We search 13 crystals of four elements for a band gap of 3.29 eV, within 0.10 eV, calculating one candidate after another with revPBE in VASP. The crystal structures were relaxed beforehand with PBE, a different method from the one used here.

This table gives the known mean atomic mass for every candidate.

| candidate | structure | mean atomic mass (u) |
|---|---|---|
| Fe2CoNiB2 | Fmm2 | 41.8 |
| Nb2BiSbS4 | P-3m1 | 80.6 |
| CsPH2O4 | P2_1/m | 28.7 |
| Zn3Be2Te3S2 | Cm | 66.1 |
| Al2GaBN4 | Cm | 23.8 |
| LaMg2TaO6 | C2/m | 46.4 |
| Ba2LaIrO6 | R-3 | 70.2 |
| Ba3SrNb2O9 | P6_3/mmc | 55.3 |
| Zn3Be2Te3Se2 | R3m | 75.5 |
| FeCuSeO | P3m1 | 53.6 |
| LaZr2CuO6 | P4/mmm | 48.1 |
| FeMoBiP | Pm | 97.9 |
| Al3Ga2BN6 | P3m1 | 26.3 |

Among crystals of four elements, a higher mean atomic mass has mostly gone with a smaller band gap in earlier results. That guides which candidate we try.

The first candidate is Ba2LaIrO6, and its band gap comes out as 0.00 eV. That is too low, so the next pick has a lower mean atomic mass: CsPH2O4, at 28.7 u. It gives 5.32 eV. A linear estimate through the last two points suggests a mean atomic mass near 44.5 u. LaMg2TaO6, with 46.4 u, is the nearest candidate left, and it gives 3.27 eV. This is the crystal we were after, found after three runs.